Using MACE with MACE-MPA-0, we search for the biaxial strain in the (001) plane at which the strain normal to the plane of AgMo (Cmmm) equals 0.84 % within 0.20 %. The runs are restricted to -1.6, -0.8, +0.8 and +1.6 %, and no other settings can be used.

The first calculation is made at +0.8 % and gives −0.90 %.
The current value is too low, and a crystal that is stretched in a plane usually gets thinner across it. This points towards −0.8 %, where the result is 0.88 %.
As this falls within the tolerance, we stop the search, having made two runs in total.
If we interpolate between the runs, exactly 0.84 % corresponds to about −0.764 %.